## Pressure needed for the target maximum atomic spin moment of Cs2MnAuCl6 (P-3m1)

The task is to find the pressure giving Cs2MnAuCl6 (P-3m1) a maximum atomic spin moment of 4.08 μB, to within 0.01 μB. Runs are done with PBEsol in SIESTA 5.4.2. All calculations use structures relaxed with PBE. Only the settings 0, 2, 4, 6 and 8 GPa are available for runs.

Run 1 at 0 GPa gives 4.24 μB. Result of the first run: too high, at the end of the range of settings. The search therefore continues on the one remaining side, with 4 GPa, which gives 4.13 μB.

A linear estimate from the last two runs puts the target near 5.8 GPa. We run at 6 GPa, the closest available setting, and get 4.08 μB. This is close enough to the target, and the search ends after three runs.